### The density of ZrTeH2O6 (R-3) as a function of pressure

To determine the pressure that gives ZrTeH2O6 (R-3) a density of 5.800 g/cm³ (within 0.020 g/cm³), I performed calculations with PBE in VASP. The available data are limited to the settings 0, 4, 8 and 16 GPa.

I started the search at 0 GPa, where the value comes out as 5.575 g/cm³. The value so far is too low. Since pressure raises the density, I move to 8 GPa, which gives 5.787 g/cm³. That is close enough to 5.800 g/cm³, and the search is complete.